A target density for WMo3N4 (P-6m2) and the strain along [11-20] under uniaxial stress that yields it

The density of WMo3N4 (P-6m2) depends on the strain along [11-20] under uniaxial stress. We look for the strain along [11-20] under uniaxial stress that gives 11.06 g/cm³, within 0.01 g/cm³. For this we run PBEsol calculations in the unnamed code. The calculations can be done only at -1.6, -0.8, 0, +0.8 and +1.6 %.

We start at 0 %. The result is 11.01 g/cm³. So far the result is too low. Since stretching a crystal usually lowers its density, we move to −1.6 %. The result is 11.11 g/cm³. The last two runs give a linear estimate of about −0.80 %. The nearest available setting is −0.8 %. There we get 11.06 g/cm³. The tolerance is met. The search took three runs in total.